Cs2HgCl4 (P2_1): biaxial strain in the (010) plane required for a given minimum direct gap

Task: find the biaxial strain in the (010) plane that brings the minimum direct gap of Cs2HgCl4 (P2_1) to 5.218 eV (tolerance 0.008 eV). Method: GLLB-SC, program: GPAW 26.7.0. The geometries come from an earlier relaxation with PBEsol. Admissible settings: -1.6, 0, +0.8 and +1.6 %. No intermediate values can be computed.

First run: 0 %, result 5.282 eV. Too high. To find the direction, a second run follows at -1.6 %, with the result 5.373 eV. The linear estimate from the last two runs is about +1.13 %. The next run is at the nearest setting, +0.8 %, and gives 5.252 eV. From the last two runs, a straight line puts the target near +1.47 %. Taking the closest setting, +1.6 %, gives 5.213 eV. The deviation from the target 5.218 eV is within the tolerance. The search ends here.